Calculations with UPET 0.3.1, using PET-OMat-S, are performed candidate by candidate in order to find which of 10 crystals that contain iron has a Young's modulus of 89 GPa, within 5 GPa.

From earlier work, the volume per atom is available for each of the candidates, and is collected in the following table.

| candidate | structure | volume per atom (Å³) |
|---|---|---|
| MnFeNi9Pd | Amm2 | 11.430 |
| Nb4FeS8 | F-43m | 19.585 |
| FeNiAs4 | R-3m | 16.165 |
| CrFeB8 | C2/m | 7.351 |
| Fe3NiO4 | Pm-3m | 10.346 |
| MnFeNi4Pt2 | P-4m2 | 12.517 |
| FeRu2Pb | Heusler | 15.878 |
| FeRuBi2O6 | R3 | 13.235 |
| Fe4Co3Pd | Cmmm | 12.132 |
| Al3Fe2Ni3 | Amm2 | 11.832 |

Earlier results for crystals that contain iron show that those with a larger volume per atom mostly have a lower Young's modulus, and this guides the choice of candidate.

For CrFeB8, the first crystal calculated, the Young's modulus is 507 GPa. Being too high, the result points towards a larger volume per atom. The choice falls on FeNiAs4 (16.165 Å³), which gives 92 GPa. This is the crystal that was looked for, and no further candidates need be examined.